Transverse strain of Al2CoRh (P4/mmm) as a function of strain along [100] under uniaxial stress

For Al2CoRh (P4/mmm), the strain along [100] under uniaxial stress is sought at which the transverse strain equals -0.38 % within 0.04 %. All runs use PBE in VASP. Of all possible settings, only -1.5, -0.75, +0.75 and +1.5 % are covered by calculations.

The search begins at -0.75 %, with a result of 0.20 %. At this point the value is too high. From physics, a crystal that is stretched in one direction usually shrinks across it, so +0.75 % comes next, with a result of -0.19 %. The last two runs, joined by a straight line, point to roughly +1.48 %. +1.5 % is the closest setting available and yields -0.36 %. The search is complete after three runs, since the result lies within the tolerance.

For reference, the runs appear here in the order in which they were made.

```
strain (%)  transverse strain (%)
-0.75                        0.20
0.75                        -0.19
1.5                         -0.36
```